## Matching a wanted effective hole mass among crystals of four elements

Which of 10 crystals of four elements has an effective hole mass of 0.787 mₑ, within 0.080 mₑ? To answer this, the candidates are calculated one at a time with revPBE in SIESTA 5.4.2.

The following table collects known values. It lists the band gap of each candidate, as found in earlier calculations.

```
candidate          band gap (eV)
RbLiTa2O6 (Amm2)            2.56
BaTi3Pb2O9 (Cmmm)           1.74
Ba2Ti3PbO9 (P3m1)           2.69
Ba2SrTi3O9 (P4mm)           1.77
Sc4AlGaN6 (Cm)              1.08
CaTi2PbO6 (Cmcm)            1.35
MgTiAl2O6 (R-3)             3.10
Sc2GaInO6 (Cm)              2.45
TaVIn2O8 (Amm2)             2.95
ZnInSiN3 (Cc)               1.52
```

For crystals of four elements, a larger band gap mostly goes with a larger effective hole mass. The search uses this as a guide. First, Ba2SrTi3O9 is calculated. The result is 1.335 mₑ. This lies above the target. A crystal with a smaller band gap is tried next: CaTi2PbO6, at 1.35 eV. The result is 0.556 mₑ. A straight line through the last two results puts the target at a band gap of about 1.47 eV. Of the candidates left, ZnInSiN3 comes nearest, at 1.52 eV. It gives 0.826 mₑ. This crystal is the one sought. The search took three runs.